Task: find the strain along [100] under uniaxial stress at which the minimum direct gap of WMo3O12 (Pm) reaches 2.789 eV, within 0.020 eV. Each run calculates the minimum direct gap with r2SCAN in the unnamed code. All calculations use structures relaxed earlier with rVV10. Only the settings -1, 0, +1 and +2 % are available for runs.

The search starts at −1 % with a result of 2.421 eV. The first run was made at an end of the range, and its value falls short of the target. This leaves settings on one side only, and +1 %, run next, gives 2.796 eV. This is within the tolerance, so the search ends.